Using Quantum ESPRESSO 7.5 with PBEsol, we calculate the minimum direct gap of 14 crystals that contain germanium, one at a time, until one reaches 1.86 eV within 0.09 eV.

Earlier calculations give the mean nearest-neighbour distance of each candidate, listed below.

```
candidate          structure  mean nearest-neighbour distance (Å)
Y2GeS4                 I-4m2                                 2.69
TiSiGe2O8               Cmmm                                 1.84
RbGeCl3               P2_1/m                                 2.53
Cs2GePbI6              Fm-3m                                 3.21
ZnGeO3                   R3c                                 1.90
SrGeO3      cubic perovskite                                 2.06
Ti3GeO8                   P2                                 1.88
TiGeO4                I4_1/a                                 1.82
Hf2SiGeO8               Imm2                                 1.86
GeSb2O6                P-31m                                 2.05
Mg2SiGeSe6                R3                                 2.47
TaAlGe2O6              Fm-3m                                 2.04
SiGe                    Pmna                                 2.38
ZrGe2SnO6                R3m                                 2.00
```

Earlier results for crystals that contain germanium show that those with a larger mean nearest-neighbour distance mostly have a smaller minimum direct gap, which guides our choice among them.

The first candidate is SrGeO3, with a minimum direct gap of 1.03 eV. The value is too low, and TiGeO4, having a smaller mean nearest-neighbour distance of 1.82 Å, is therefore examined. It gives 2.68 eV. Fitting a straight line to the last two results gives a mean nearest-neighbour distance near 1.94 Å. Running ZnGeO3, at 1.90 Å, yields 1.70 eV. The result is below the target. Next is TiSiGe2O8, with a smaller mean nearest-neighbour distance of 1.84 Å, giving 1.81 eV. This crystal fits the search, and no further candidates need to be checked.